Tuning the mean nearest-neighbour distance of MoSe2 (single layer) by biaxial strain in its plane

The task is to locate the biaxial strain in its plane at which MoSe2 (single layer) reaches a mean nearest-neighbour distance of 2.525 Å, with a tolerance of 0.001 Å. Calculations were done with r2SCAN in VASP. Only the following settings can be checked: -2, -1, 0, +1 and +2 %.

Run 1 was made at 0 % and gave 2.532 Å. Current result: too high. It is known that stretching a crystal usually moves its atoms apart. That points to −1 %, which gives 2.525 Å. That is within tolerance of the target, so the search stops here.